The aim is to find which of 13 crystals of space group Imm2 has a minimum optical phonon frequency of 135.90 cm⁻¹, within 5.00 cm⁻¹. The minimum optical phonon frequency is calculated for one candidate at a time with PBEsol in VASP 6.6.1.

From earlier calculations, the mean nearest-neighbour distance of each candidate is known. The values are given in the following table.

\begin{tabular}{lr}
\hline
candidate & mean nearest-neighbour distance (Å) \\
\hline
Si4GePb & 2.43 \\
CsRbO2 & 2.18 \\
Al2Ga2InSb5 & 2.68 \\
Al3P2N & 2.07 \\
Si2N2O & 1.67 \\
Mg3Te2Se & 2.65 \\
CdHg4Te5 & 2.82 \\
In5SbAs2P2 & 2.62 \\
AlGa4As4P & 2.42 \\
Al4GaAs5 & 2.46 \\
NbMoN2 & 2.18 \\
Si9Pb & 2.37 \\
AlIn2SbP2 & 2.53 \\
\hline
\end{tabular}

Among crystals of space group Imm2, a larger mean nearest-neighbour distance has mostly gone together with a lower minimum optical phonon frequency in earlier results, and the choice was made accordingly.

Al2Ga2InSb5 is calculated first. Its minimum optical phonon frequency is 37.99 cm⁻¹. The result is too low, so a crystal with a smaller mean nearest-neighbour distance is chosen next: CsRbO2, with 2.18 Å. It gives 80.70 cm⁻¹. The value is under the target. Next is Al3P2N, whose mean nearest-neighbour distance is smaller, at 2.07 Å. The result is 136.34 cm⁻¹. Since the result agrees with 135.90 cm⁻¹, this crystal is the one that was looked for.